Finding a suitable bulk modulus among crystals with the zinc-blende structure

I wanted to find out which of 11 crystals with the zinc-blende structure had a bulk modulus of 24.17 GPa, within 5.00 GPa. The candidates were calculated one at a time with PET-OMat-S in UPET. From earlier calculations, the volume per atom of every candidate was already known. These values are listed below.

| candidate | volume per atom (Å³) |
|---|---|
| HgSe | 30.8 |
| NiSe | 18.8 |
| NiN | 10.1 |
| ZnO | 12.4 |
| GaN | 11.8 |
| CuI | 27.8 |
| HgS | 27.0 |
| GeSn | 30.0 |
| AgI | 36.4 |
| SiSn | 28.0 |
| AlSb | 30.2 |

Earlier results for crystals with the zinc-blende structure showed that those with a larger volume per atom mostly had a lower bulk modulus, and this was used to guide the choice of candidates.

The first candidate was NiSe, with a calculated bulk modulus of 86.01 GPa. The value was too high. The next candidate therefore had a larger volume per atom: SiSn, with 28.0 Å³, which gave 52.37 GPa. The last two results, joined by a straight line, pointed to a volume per atom of about 35.7 Å³. The next candidate was therefore AgI, with 36.4 Å³, and it gave 26.26 GPa. This identified the crystal that had been sought, so no more candidates were checked.